### Setting the minimum direct gap of Si3Ge (P3m1) by varying the biaxial strain in the (0001) plane

At which biaxial strain in the (0001) plane does the minimum direct gap of Si3Ge (P3m1) reach 1.428 eV, within 0.030 eV? Calculations with G0W0@PBE in VASP answer this. All calculations start from structures that had been relaxed with PBEsol. Runs can only be done at -1.6, -0.8, 0, +0.8 and +1.6 %. Nothing in between is available.

A first run at 0 % gives a value of 1.289 eV. This is too low, and a single run does not show which way to go. A second run at +0.8 % gives 1.141 eV.

From a linear estimate through the last two points, the target lies near -0.75 %. The closest available setting, -0.8 %, yields 1.428 eV. The target of 1.428 eV is met within the tolerance, and the search finishes after three runs.